The aim here is to find the strain along [100] under uniaxial stress at which TaNO (P2_1/c) attains a band gap of 3.271 eV, to within 0.009 eV. The band gap is computed with HSE06@PBE in GPAW 26.7.0. The geometries were taken from an earlier relaxation with LDA. No settings other than -0.75, 0, +0.75 and +1.5 % were considered in the runs.

The search opens with a run at -0.75 %, which gives 3.255 eV. With the extreme setting already giving too low a value, the search can only proceed in one direction. The next run therefore uses 0 %, and the value it gives is 3.299 eV. The settings -0.75 % and 0 % are neighbours in the available range, and the target of 3.271 eV lies between their results, yet neither result falls within the tolerance. The closest is -0.75 %, with 3.255 eV. A straight line between the two results would reach the target at about -0.48 %.